Calculations with PBE in GPAW search 12 films with (110) faces for an ionisation energy of 5.6 eV, within 0.1 eV. One candidate is calculated at a time.

The table lists the candidates with their mean nearest-neighbour distance. The values come from earlier calculations.

```json
[
  {"candidate": "TiO2(110)", "crystal structure": "I4_1/amd", "film": "4.0 Å", "mean nearest-neighbour distance (Å)": 1.838},
  {"candidate": "NbBO4(110)", "crystal structure": "I4_1/amd", "film": "6.7 Å", "mean nearest-neighbour distance (Å)": 1.581},
  {"candidate": "Li3Sb(110)", "crystal structure": "Fm-3m", "film": "9.3 Å", "mean nearest-neighbour distance (Å)": 2.718},
  {"candidate": "Li2BrCl(110)", "crystal structure": "P4/mmm", "film": "10.7 Å", "mean nearest-neighbour distance (Å)": 2.548},
  {"candidate": "MgSnPb4S6(110)", "crystal structure": "P2/m", "film": "7.2 Å", "mean nearest-neighbour distance (Å)": 2.602},
  {"candidate": "Al3PN2(110)", "crystal structure": "Cmc2_1", "film": "10.1 Å", "mean nearest-neighbour distance (Å)": 1.962},
  {"candidate": "CdSe(110)", "crystal structure": "zinc blende", "film": "11.0 Å", "mean nearest-neighbour distance (Å)": 2.635},
  {"candidate": "LiPS3(110)", "crystal structure": "C2/m", "film": "22.5 Å", "mean nearest-neighbour distance (Å)": 2.137},
  {"candidate": "LiMgAs(110)", "crystal structure": "half-Heusler", "film": "8.8 Å", "mean nearest-neighbour distance (Å)": 2.628},
  {"candidate": "Na2ClF(110)", "crystal structure": "P4/mmm", "film": "10.6 Å", "mean nearest-neighbour distance (Å)": 2.478},
  {"candidate": "BeSe(110)", "crystal structure": "zinc blende", "film": "3.7 Å", "mean nearest-neighbour distance (Å)": 2.143},
  {"candidate": "Mg2As2O7(110)", "crystal structure": "C2/m", "film": "10.3 Å", "mean nearest-neighbour distance (Å)": 1.776}
]
```

In films with (110) faces, the mean nearest-neighbour distance and the ionisation energy mostly move in opposite directions, as earlier results show. Those with a larger mean nearest-neighbour distance thus tend to have a lower ionisation energy. This guided the search.

Mg2As2O7(110) is calculated first. Its ionisation energy comes out as 7.6 eV. The result is too high. The next crystal, Na2ClF(110), has a larger mean nearest-neighbour distance of 2.478 Å. It yields 6.7 eV. This exceeds the target. CdSe(110) is chosen next, since its mean nearest-neighbour distance of 2.635 Å is larger. The result is 5.7 eV. This crystal is the one sought. The search needed three runs in total.